The following runs, performed with HSE06 in VASP 6.6.1, seek the biaxial strain in the (0001) plane that brings the band gap of ScInN2 (P3m1) to 2.37 eV, with a tolerance of 0.02 eV. The crystal structures had been relaxed with PBE before these calculations were performed. Calculations are available only at the following settings: 0, +1.2, +2.4 and +3.6 %.

The first run, at +2.4 %, gives 2.16 eV. The value is too low, and one run alone does not indicate how the setting should change. A second calculation at 0 % yields 2.36 eV. This lies within the tolerance around the target of 2.37 eV, and the search ends after two runs.